For CdS (zinc blende), the biaxial strain in the (110) plane is sought at which the mean nearest-neighbour distance equals 2.5803 Å, within 0.0009 Å. Calculations with PET-OMat-S, carried out in UPET 0.3.1, provide the answer. Calculations can be performed only at the following settings: -0.75, 0, +0.75 and +1.5 %.

A first calculation at +0.75 % yields 2.5754 Å.

The value obtained so far is too low. Since stretching a crystal usually moves its atoms apart, the next run is made at +1.5 %, which gives 2.5805 Å.

The deviation from the target is within the tolerance, and the search ends here.